### Finding the strain along [11-20] under uniaxial stress at which WS2 (P6_3/mmc) reaches a given uniaxial stress

To find the strain along [11-20] under uniaxial stress that gives WS2 (P6_3/mmc) a uniaxial stress of 3.15 GPa within 0.60 GPa, I ran MACE-MPA-0+D3(BJ) calculations in MACE 0.3.16. The setup allows runs at -2.4, -1.2, +1.2 and +2.4 % and at no other settings.

I started at -2.4 %, which gives -6.54 GPa. The value so far is too low. Since more stretching needs more tensile stress, the next run was -1.2 %, which gave -3.14 GPa.

The last two runs give a linear estimate of about +1.0 %. The next run is at +1.2 %, the nearest setting, and gives 2.87 GPa. That is within the tolerance of the target, so the search ends here.